We seek the strain along [001] under uniaxial stress at which AgPt3 (Cmmm) attains a density of 18.96 g/cm³, within 0.01 g/cm³, using PBEsol calculations in VASP. Calculations are, however, available only at -1.5, -1, -0.5 and 0 %, so the answer must be drawn from these settings alone.

We begin at -0.5 %, which gives 18.89 g/cm³.

Because stretching a crystal usually lowers its density, a value that is too low indicates which side of the range to explore. The next run, at -1.5 %, yields 18.96 g/cm³. This falls within the tolerance, and the search concludes after two runs.